Among 11 crystals of space group C2/c, one with a formation energy of −0.6307 eV/atom (tolerance 0.1000 eV/atom) is sought. Candidates are calculated one by one using r2SCAN in VASP.

The mean nearest-neighbour distance of each candidate is known from earlier calculations and is listed below.

| candidate | mean nearest-neighbour distance (Å) |
|---|---|
| CaSn2O5 | 2.01 |
| AgAuPt | 2.82 |
| ScTaO4 | 1.94 |
| PtP2 | 2.26 |
| HfSnS4 | 2.47 |
| Li2TiO3 | 1.98 |
| CaGe2O5 | 1.84 |
| SiGe | 2.38 |
| CaPb2O5 | 2.11 |
| MgTi2ZnO6 | 1.86 |
| CaSi2O5 | 1.73 |

Guiding rule, from earlier results for crystals of space group C2/c: the mean nearest-neighbour distance and the formation energy mostly rise together, so a larger mean nearest-neighbour distance points to a higher formation energy. The first candidate is CaPb2O5. Its formation energy comes out as −1.5057 eV/atom. The value falls short of the target. Next is SiGe, which has a larger mean nearest-neighbour distance (2.38 Å). Result: 0.1892 eV/atom. A straight line through the two latest points meets the target near a mean nearest-neighbour distance of 2.25 Å, so PtP2 (2.26 Å) is chosen. Result: −0.6835 eV/atom. This crystal meets the target, and no further candidates need to be checked.